Mean nearest-neighbour distance of AlRh (CsCl type) as a function of strain along [111] under uniaxial stress

For AlRh (CsCl type), the question is which strain along [111] under uniaxial stress gives a mean nearest-neighbour distance of 2.575 Å within 0.002 Å. Each run is a PBEsol calculation in the unnamed plane-wave code. The entries for this crystal cover -1.5, -1, -0.5 and 0 % and no other settings.

At -1 %, the starting point, the result is 2.548 Å.
So far the value is too low. It is known that stretching a crystal usually moves its atoms apart. Accordingly -0.5 % is tried next and yields 2.561 Å.
Drawing a straight line through the last two runs puts the target near +0.04 %. The closest available setting is 0 %, which gives 2.574 Å.
This is within the tolerance of the target, and the search ends after three runs.